Among 14 crystals that contain platinum, I look for one with a density of 7.981 g/cm³, within 0.300 g/cm³, calculating one candidate at a time with PBEsol in VASP.

Each candidate's mean atomic mass, already known beforehand, is in the table below.

```
candidate             mean atomic mass (u)
GdYPt2Bi2 (R3m)                     175.71
Fe3Ni4Pt (Pmmm)                      74.67
RbKPt2O3 (R-3m)                      80.39
ZrPtSi4 (Amm2)                       66.44
Co2NiPtSi2Ge2 (P4mm)                 71.63
FePtSi2 (P2_1)                       76.77
Ni2Pt4SiGe2 (Amm2)                  119.01
MnFe2Ni6Pt3 (Pmm2)                   92.00
Al6Ni3PtRh2 (Pmm2)                   61.57
LaPtSn (P-62m)                      150.90
Ni3PtSi4 (Pm)                        60.44
YInPt2Bi (P4/nmm)                   160.57
Pt6Si2Ge (P31m)                     144.36
Mn3Co2PtSb3 (P3m1)                   93.67
```

Among crystals that contain platinum, a higher mean atomic mass mostly goes with a higher density, according to earlier results. That guides which candidate I try. GdYPt2Bi2 goes first, at 11.816 g/cm³. Since the result lies above the target, I pick Ni2Pt4SiGe2, whose mean atomic mass is lower at 119.01 u. It gives 14.171 g/cm³. The value for Ni2Pt4SiGe2 moves away from the target, which shows that the mean atomic mass is not the whole story. Since the result lies above the target, I pick Al6Ni3PtRh2, whose mean atomic mass is lower at 61.57 u. It gives 8.045 g/cm³. This meets the target 7.981 g/cm³ within the tolerance, and the search ends with this crystal.